We want to find the pressure at which W5MoN6 (P-6m2) has a mean nearest-neighbour distance of 2.1503 Å, give or take 0.0010 Å. The runs use LDA in SIESTA. You can choose from 0, 5, 10 and 20 GPa. Other settings cannot be run.

We start at 10 GPa and get 2.1462 Å.

The current result is too low. It is known that pressure usually brings the atoms closer together, so the search continues with 0 GPa. This gives 2.1608 Å.

Drawing a straight line through the last two points puts the target near 7.2 GPa. We run at 5 GPa, the closest setting we can use, and get 2.1534 Å.

Between 5 GPa and 10 GPa, two adjacent settings, the result crosses 2.1503 Å, but neither lands within the tolerance. The nearest result is 2.1534 Å, from 5 GPa. Interpolating linearly between them gives an estimate of about 7.2 GPa.

All runs are summarised in the following table, kept in the order in which they ran.

| pressure (GPa) | mean nearest-neighbour distance (Å) |
|---|---|
| 10 | 2.1462 |
| 0 | 2.1608 |
| 5 | 2.1534 |